We want to know at which pressure the effective electron mass of AlB3N4 (Imm2) comes to 0.553 mₑ, give or take 0.006 mₑ. The calculations were done with PBE+D3(BJ) in VASP. Keep in mind that we can run it at 0, 0.5, 1, 1.5 and 2 GPa, and at no other setting.

The first run, at 0 GPa, gave 0.668 mₑ. Next comes 0.5 GPa, with a result of 0.632 mₑ. The reason for this choice is that the first run, at an end of the available settings, gave a value that was too high, which leaves only one side open. Drawing a straight line through the last two results puts the target at roughly 1.60 GPa. The closest setting I could use was 1.5 GPa, and it gave 0.574 mₑ. A straight line through the last two runs reaches the target at about 1.86 GPa. The nearest setting available is 2 GPa, which gave 0.549 mₑ. This result is close enough to 0.553 mₑ, so no further runs are needed. The search took four runs in total.